Share of Ge replaced by C as a means of setting the volume per atom of SiGe (zinc blende)

For SiGe (zinc blende), we seek the share of Ge replaced by C that brings the volume per atom to 18.76 Å³, allowing a deviation of 0.60 Å³. The values come from VASP calculations with PBE. Calculations are available at 0, 25, 50, 75 and 100 % and at no other settings.

Starting at 75 % gives a value of 12.86 Å³.
With only one value, and that one below the target, the direction of the next step is not yet known. A run at 25 % is therefore added, giving 18.43 Å³.
With 18.43 Å³ at 25 %, the target of 18.76 Å³ is reached within the tolerance. The search took two runs.